### Step by step: setting the distance to the site's neighbours of TiO2 (C2/m) with the share of O replaced by N

At which share of O replaced by N does the distance to the site's neighbours of TiO2 (C2/m) reach 1.8845 Å? We allow a tolerance of 0.0004 Å and find the answer with PBE calculations in the unnamed code. The settings available to us are limited to 0, 3.12, 6.25 and 12.5 %, so the search has to stay within these values.

To start, we run the calculation at 12.5 %. It gives 1.8881 Å. A value that is too high at an extreme setting narrows the search a good deal: only the settings on one side are left. Following this, we move on to 6.25 %. The calculation gives 1.8843 Å. Because this is within the tolerance, the search is finished after two runs. Interpolating between our results, we find that the value would be exactly 1.8845 Å at about 6.58 %.